**Searching among crystals that contain titanium for a target mean nearest-neighbour distance**

Using the unnamed code with PBE+D3(BJ), we calculate the mean nearest-neighbour distance of one candidate at a time until one of the 12 crystals that contain titanium comes within 0.020 Å of 2.727 Å.

For every candidate we already know the mean atomic mass, as the following table shows.

```
candidate    structure  mean atomic mass (u)
ZrTiSnSe6           Cm                  81.3
MgTiP2Te6           C2                  90.0
HfTiTe4          P-3m1                 122.8
Ti3W2MoSe12      P-62m                  86.4
TiGePTe2           R3m                  81.3
TiSeS             P3m1                  53.0
Ti2W3             Fmmm                 129.5
Hf3TiSe4S4        P3m1                  85.6
TiSn2Se3S3        P3m1                  68.7
LiLaTiO4        P4/nmm                  36.8
HfTiCl8             P2                  51.0
TiCrI6              R3                 107.7
```

Earlier results for crystals that contain titanium suggest a trend: a higher mean atomic mass usually comes with a larger mean nearest-neighbour distance. The choice of candidates follows this trend.

We begin with HfTiTe4, which gives 2.811 Å. The result is above the target, so the next candidate should have a lower mean atomic mass. We take TiCrI6, whose mean atomic mass is 107.7 u, and get 2.740 Å. This crystal meets the target of 2.727 Å within the tolerance, so it is the one we were looking for. The search took two runs.